Finding the share of Si replaced by Ge that gives W2MoSi6 (C222) a wanted lattice parameter a

Question: what share of Si replaced by Ge gives W2MoSi6 (C222) a lattice parameter a of 4.7213 Å, within 0.0100 Å? Runs at several settings with LDA in Quantum ESPRESSO 7.5 answer it. Only the following settings can be run: 0, 16.7, 50, 83.3 and 100 %.

At 100 % the result is 4.7491 Å. First run: extreme setting, value too high. Only the settings on one side remain, so 83.3 % comes next. Result: 4.7158 Å. The result falls within the tolerance. No further runs are needed. Exactly 4.7213 Å would correspond to about 86.1 %, interpolated between the runs.